Calculations with HSE06@PBE, carried out in GPAW 26.7.0, were used to determine the biaxial strain in its plane at which the minimum direct gap of WSeS (single layer) equals 1.972 eV within 0.020 eV. Structural relaxation was carried out separately, with r2SCAN, before the properties were computed. Results exist for the settings -1.6, -0.8, 0, +0.8 and +1.6 % only. Intermediate settings were not computed.

Starting at -0.8 %, the value obtained is 2.312 eV.

Being too high, the result calls for a second run. With no direction known from one run, -1.6 % is chosen, giving 2.445 eV.

A straight line through the last two runs reaches the target at about +1.25 %. The nearest available setting is +1.6 %, which gives 1.960 eV.

This value lies within the tolerance of the target, and the search stops after three runs.

For reference, every run described above is collected in the table below, in chronological order.

| strain (%) | minimum direct gap (eV) |
|---|---|
| -0.8 | 2.312 |
| -1.6 | 2.445 |
| 1.6 | 1.960 |